At which pressure does the minimum direct gap of Sb2TeSe2 (R-3m) reach 0.477 eV, within 0.009 eV? Calculations with r2SCAN+D3(BJ) in the unnamed code are used to find it. No settings other than 0, 0.5, 1 and 2 GPa can be run.

Starting at 0 GPa gives 0.583 eV. Too high at the extreme setting, so the next run moves inward. At 0.5 GPa the result is 0.521 eV. A straight line through the last two runs reaches the target at about 0.85 GPa. The nearest available setting is 1 GPa, which gives 0.471 eV. This matches the target within tolerance. Three runs in total.

The runs are summarized below in the order in which they were performed.

```
pressure (GPa)  minimum direct gap (eV)
0                                 0.583
0.5                               0.521
1                                 0.471
```